**Searching among crystals that contain magnesium for a given shear modulus**

Among 12 crystals that contain magnesium, the aim was to find one with a shear modulus of 25 GPa, within 1 GPa. Each candidate was calculated separately with PET-OMat-S in UPET. From earlier calculations, the volume per atom of every candidate was already known. These values are listed below.

| candidate | structure | volume per atom (Å³) |
|---|---|---|
| Ca3Gd2Mg3 | R-3m | 32.3 |
| MgSc4MnSe8 | F-43m | 25.1 |
| MgSc4ZnSe8 | F-43m | 24.8 |
| MgCdCu2O4 | P3m1 | 13.0 |
| MgCu2SiSe4 | I-42m | 22.5 |
| MgHg4S5 | I-4m2 | 26.1 |
| MgTiSb2S6 | R3 | 22.7 |
| MgZnPb2Te4 | Cm | 34.9 |
| Mg5TeSe2S2 | R3m | 26.7 |
| MgRuO3 | R-3 | 10.7 |
| Mg2BeCd2HgS6 | Pm | 23.0 |
| Mg3Be3Cd2S8 | Cmm2 | 20.2 |

Earlier results for crystals that contain magnesium showed that those with a larger volume per atom mostly had a lower shear modulus, and this was used to guide the choice of candidates.

For the first candidate, MgSc4MnSe8, the shear modulus was 20 GPa. This was too low, so a crystal with a smaller volume per atom was chosen next: MgCu2SiSe4, whose volume per atom was 22.5 Å³. It gave 25 GPa. Since this was close enough to 25 GPa, this crystal was the one looked for and the search ended after two runs.